## Search over pressure for the lattice parameter c of WMoSe3S (P2_1/m)

Goal: find the pressure at which the lattice parameter c of WMoSe3S (P2_1/m) reaches 12.82 Å, within 0.01 Å. Calculations with r2SCAN+D3(BJ) in VASP. Runs are possible only at 0, 0.5, 1 and 1.5 GPa.

Starting at 0 GPa: 12.92 Å.

Current result: too high. Because pressure usually shortens the lattice parameters, 1 GPa is the setting to try next. The run gives 12.73 Å.

Drawing a line through the last two results gives about 0.53 GPa. At 0.5 GPa the result is 12.82 Å.

That meets the target of 12.82 Å within tolerance. Search closed after three runs.